The aim was to find which of 11 crystals that contain arsenic had an estimated Vickers hardness of 5.77 GPa, within 0.10 GPa. The estimated Vickers hardness was calculated with PET-OMAD-S in UPET for one candidate at a time.

Previously calculated values of the bulk modulus for the candidates were as follows.

```
candidate	bulk modulus (GPa)
Al6Ga4In2As3P9 (P1)	73.89
GaIn3As4 (P-43m)	55.68
InB3As4 (P-43m)	102.57
B4AsP3 (Cm)	152.90
Al2Ga5Sb3As4 (R3m)	56.24
AlGa2InAs4 (P-4m2)	61.74
In4AsP3 (P-4m2)	62.33
AlAs (Pa-3)	66.75
Al5As2P3 (R3m)	76.97
Ga3AsPN (P3m1)	88.54
Ga4SbAs3 (I-42m)	59.59
```

Among crystals that contain arsenic, a higher bulk modulus had been found mostly to go with a higher estimated Vickers hardness in earlier results. The search made use of this trend.

The first candidate was B4AsP3, whose estimated Vickers hardness came out as 19.07 GPa. The value lay above the target, so the search moved to a lower bulk modulus. For AlGa2InAs4, with 61.74 GPa, the calculation gave 4.78 GPa. A straight line through the last two results put the target at a bulk modulus of about 68.06 GPa. Of the candidates left, AlAs came nearest, at 66.75 GPa, and it gave 5.78 GPa. With this result the search was complete, as the crystal met the target.